# A search over crystals that contain cadmium for a set band gap

We have 14 crystals that contain cadmium. We look for one with a band gap of 1.2 eV, within 0.1 eV. Each candidate is calculated separately with PBEsol, using Quantum ESPRESSO. Structure relaxation was done earlier, with PBE.

We start from the mean atomic mass, which is known for all candidates:

```
candidate	mean atomic mass (u)
CdHgO2 (P4/mmm)	86.25
Be3CdO4 (Amm2)	25.43
InCd2N (Cmcm)	88.41
Zn4CdS5 (I-4m2)	53.42
Cd5Te3Se2 (Cm)	110.28
Mg3CdSe4 (P-43m)	62.65
CdNiAu3Se4 (P-43m)	119.77
ZnCd3Te2S2 (Pm)	90.24
Cd2CoNiSb8 (P-1)	109.71
Cd3PbS4 (R3m)	84.08
Ba3Cd2Sb4 (C2/m)	124.87
Zn4CdS5 (R3m)	53.42
CdF2 (Pbcn)	50.14
Zn3CdSe4 (P3m1)	78.05
```

Earlier results for crystals that contain cadmium show that those with a higher mean atomic mass mostly have a smaller band gap. We use this to choose the next candidate. We start with InCd2N. The result is 0.0 eV. The result lies below the target. So we turn to Zn4CdS5 (I-4m2), which has a lower mean atomic mass of 53.42 u. Its value is 1.5 eV. Draw a straight line through the last two points. It meets the target near a mean atomic mass of 60.42 u. The closest remaining candidate is Mg3CdSe4 (62.65 u). The result is 1.8 eV. The value for Mg3CdSe4 went away from the target. The mean atomic mass is clearly not the only factor. The search continues. We are too high. A crystal with a higher mean atomic mass should help. Cd3PbS4 has 84.08 u and gives 1.2 eV. This is the crystal sought. We found it after four runs.